Among 11 crystals that contain tellurium I want to find one with a density of 7.65 g/cm³, within 0.20 g/cm³. The density is computed with PBE in the unnamed code for one candidate after another.

For every candidate the mean atomic mass is known in advance, as the following table shows.

```json
[
  {"candidate": "HfMoTe5", "structure": "P3m1", "mean atomic mass (u)": 130.3},
  {"candidate": "BeCd2Te3", "structure": "Cc", "mean atomic mass (u)": 102.8},
  {"candidate": "Bi2Te3", "structure": "P-3m1", "mean atomic mass (u)": 160.2},
  {"candidate": "InTe4", "structure": "I4/mmm", "mean atomic mass (u)": 125.0},
  {"candidate": "Mg5Te3", "structure": "P-3m1", "mean atomic mass (u)": 63.0},
  {"candidate": "WTe2", "structure": "P4_2/mnm", "mean atomic mass (u)": 146.3},
  {"candidate": "ScAs3Te", "structure": "Pm-3m", "mean atomic mass (u)": 79.5},
  {"candidate": "Mg5Te", "structure": "P6/mmm", "mean atomic mass (u)": 41.5},
  {"candidate": "K4TeBr2", "structure": "Cmmm", "mean atomic mass (u)": 63.4},
  {"candidate": "Ga2GeTeSe", "structure": "P4mm", "mean atomic mass (u)": 83.7},
  {"candidate": "Bi2Te2O", "structure": "P-3m1", "mean atomic mass (u)": 137.8}
]
```

Within crystals that contain tellurium, earlier results point to a trend: the mean atomic mass and the density mostly increase together. I choose the next candidate with this in mind.

To begin, I calculate ScAs3Te and obtain a density of 4.66 g/cm³.

Since the value lies below the target, I choose a crystal with a higher mean atomic mass. This is HfMoTe5 (130.3 u), which gives 7.63 g/cm³.

This is close enough to the target of 7.65 g/cm³, so I stop here with this crystal after two runs.